Finding the pressure that gives Ge (diamond) the density we want

This example shows how to search for the pressure that brings the density of Ge (diamond) to 5.280 g/cm³, within 0.008 g/cm³. Each run is a PET-MAD-S 1.6 calculation in UPET 0.3.1. Runs are possible at 0, 0.5, 1 and 2 GPa, and at no other settings in between or beyond these.

We begin at 0 GPa, which gives 5.242 g/cm³.

So far the value is too low. Since pressure raises the density, the next setting to try is 1 GPa, which gives 5.327 g/cm³.

The last two runs define a straight line, which crosses the target near 0.45 GPa. The closest setting on offer is 0.5 GPa. It gives 5.285 g/cm³.

This is within the tolerance, so the search ends here.